Problem: which of 10 crystals of two elements has a band gap of 4.282 eV, within 0.100 eV? I calculate the band gap with PBE0 in VASP 6.6.1, one candidate at a time. I took the crystal structures from earlier relaxations with PBEsol. Known in advance is the mean atomic mass of each candidate, as follows.

```
candidate,structure,mean atomic mass (u)
InP,wurtzite,72.9
SnC,wurtzite,65.4
Na2O,Pn-3m,20.7
AlH3,R-3c,7.5
P2O3,Pccn,22.0
Ge3C5,P-43m,34.7
KH,rock salt,20.1
LiBr,zinc blende,43.4
GaN,wurtzite,41.9
ZnAs2,I4_122,71.7
```

I choose using a trend from earlier results for crystals of two elements: where the mean atomic mass is higher, the band gap is mostly smaller. I begin with AlH3 and get a band gap of 4.436 eV. The result is above the target. Next I try KH, whose mean atomic mass is higher (20.1 u), and obtain 5.252 eV. The value for KH moved the wrong way. The mean atomic mass is clearly not the only thing that counts, and I continue. To bring the value down I need a higher mean atomic mass, so I calculate Ge3C5 (34.7 u) and find 2.723 eV. I draw a straight line through the last two results. It meets the target at a mean atomic mass near 25.7 u, so I take P2O3, with 22.0 u, and get 4.269 eV. This crystal meets the requirement, and the search ends.